## Finding the biaxial strain in the (0001) plane that gives ScGe2SbTe5 (P3m1) the wanted volume per atom

Calculations with Quantum ESPRESSO at the rVV10 level are employed to determine the biaxial strain in the (0001) plane at which the volume per atom of ScGe2SbTe5 (P3m1) equals 31.00 Å³ within 0.06 Å³. Calculations are available only at 0, +1.2, +2.4 and +3.6 %, so the answer has to be drawn from these settings.

The opening run is made at +1.2 % and returns 30.55 Å³. The result so far was too low, and since stretching a crystal usually gives it more volume, the next run used +2.4 %, which gave 30.97 Å³. Since this meets the target of 31.00 Å³ within the tolerance, the search ended here, having required two runs in all.